This search looks for the strain along [010] under uniaxial stress that brings the density of HgPtO2 (P2_1/c) to 11.890 g/cm³ (tolerance 0.005 g/cm³). Calculations use PBEsol in VASP 6.6.1. The available settings are limited to -2, -1, 0, +1 and +2 %, and the answer must be sought among these.

Run 1 at 0 % gives 11.935 g/cm³.

With the value too high and knowing that stretching a crystal usually lowers its density, we step over to +2 %. That run gives 11.890 g/cm³. Close enough to 11.890 g/cm³, so we're done.